This section searches 8 crystals that contain oxygen for a crystal with a density of 5.37 g/cm³, allowing a deviation of 0.20 g/cm³. Calculations with PBEsol in VASP 6.6.1 are carried out for one candidate after another. Each candidate's mean atomic mass is known beforehand and appears in the following table.

```
candidate,structure,mean atomic mass (u)
ZnSi2GeO6,R3,29.0
NbWO4,Pmn2_1,56.8
Zr2HfNbO8,R-3m,48.5
Zn2Cd2GeSnO8,Pmm2,48.2
SrSnO3,R-3,50.9
RuWO4,P-42_1m,58.2
MnFePb2O6,P4/mmm,62.1
YScMn2O6,P-3m1,34.0
```

Earlier results for crystals that contain oxygen show that those with a higher mean atomic mass mostly have a higher density. This guides the choice of candidates.

The first calculation is made for Zr2HfNbO8 and yields 7.61 g/cm³. Because the last result is too high, the search moves to a crystal with a lower mean atomic mass, namely YScMn2O6 (34.0 u). The result is 4.86 g/cm³. The result lies below the target, so the search turns to Zn2Cd2GeSnO8, whose mean atomic mass of 48.2 u is higher. Its calculated value is 6.50 g/cm³. The interval from 34.0 u to 48.2 u is where, according to the results and the guiding rule, the mean atomic mass of the wanted crystal should lie. None of the candidates not yet computed falls inside it, and the search therefore ended without a result. Its closest approach was YScMn2O6, at 4.86 g/cm³.